### The strain normal to the plane of CaMnFeP2 (I-4m2) as a function of the biaxial strain in the (001) plane

This part of the report searches for the biaxial strain in the (001) plane that gives CaMnFeP2 (I-4m2) a strain normal to the plane of 1.9 %, within 0.2 %, based on calculations with PET-OMat-S in UPET 0.3.1. Only the settings -2, -1, +1 and +2 % were available for the runs.

A first run was made at +2 % and gave −1.4 %. Physics gives a clear hint here: a crystal that is stretched in a plane usually gets thinner across it. With the value too low, the next setting to try was −1 %, and it produced 0.7 %.

Drawing a straight line through the last two results, the target would be reached at about −2.7 %. The closest setting available is −2 %, and it gives 1.9 %. This meets the target: at −2 % the result is 1.9 %, after three runs in total.

The following table brings together each of these runs, listed in the order they were done.

| strain (%) | normal strain (%) |
|---|---|
| 2 | −1.4 |
| −1 | 0.7 |
| −2 | 1.9 |